## Search over biaxial strain in the (0001) plane for a chosen mean nearest-neighbour distance of In2SeS (P-6m2)

The target was a mean nearest-neighbour distance of 2.5923 Å for In2SeS (P-6m2), within 0.0010 Å, reached by varying the biaxial strain in the (0001) plane. The calculations used PBE+D3(BJ) in CP2K. Runs were possible only at -1.5, -0.75, 0, +0.75 and +1.5 %.

The first run, at 0 %, gave 2.6061 Å. It is known that stretching a crystal usually moves its atoms apart. Because the current value was too high, -1.5 % was chosen next. It gave 2.5929 Å. This met the target: at -1.5 % the result was 2.5929 Å, after two runs.